At which pressure does the volume per atom of TiNb4CN4 (R3m) reach 10.53 Å³, within 0.01 Å³? I answer this question with r2SCAN calculations in the unnamed code. For this question, I am limited to 0, 2.5, 5 and 7.5 GPa.

I begin at 0 GPa, which gives 10.62 Å³. My result is too high at this point. Since pressure lowers the volume per atom, the next setting should be 5 GPa. It gives 10.45 Å³. A linear estimate based on the last two runs gives about 2.6 GPa. Since 2.5 GPa is the nearest setting available, I run it and find 10.53 Å³. This result lies within the tolerance of the target value, so no further run is needed.